**Finding a crystal with a target formation energy among crystals that contain lutetium**

Among 12 crystals that contain lutetium, I looked for one with a formation energy of −3.0086 eV/atom (within 0.1000 eV/atom), calculating candidates one by one with PBE in VASP 6.6.1.

The volume per atom of each candidate is known from earlier calculations and is listed below.

```
candidate    structure  volume per atom (Å³)
EuLu3Cd2Hg2      P-4m2                 25.76
LaLuAl2O6         Imm2                 10.68
LaLuTi2O6       P4/mmm                 11.92
LiLu2ZnIn2       P-6m2                 22.25
Lu4MgNi          F-43m                 24.61
Lu2Fe3Si5         Ibam                 14.38
LuCrB4            Pbam                  9.40
LuGaNi            Pnma                 17.13
Lu12InNi6         Im-3                 22.30
Lu2FeCo3      P6_3/mmc                 14.89
Lu2Co3Si5         C2/c                 14.38
LuYO3              R3c                 14.13
```

For crystals that contain lutetium, previous results indicate that the volume per atom and the formation energy tend to rise together: where the volume per atom is larger, the formation energy is mostly higher as well. This informs the order of candidates.

The first candidate is LiLu2ZnIn2, with a calculated formation energy of −0.3306 eV/atom.

The value is too high. Moving to a smaller volume per atom, the next candidate was LaLuAl2O6, with 10.68 Å³, and it gave −3.2990 eV/atom.

A linear estimate from the last two points places the target near a volume per atom of 11.81 Å³. The closest remaining candidate is LaLuTi2O6, at 11.92 Å³, which yielded −3.0305 eV/atom.

With this result, the crystal sought has been found, after three runs.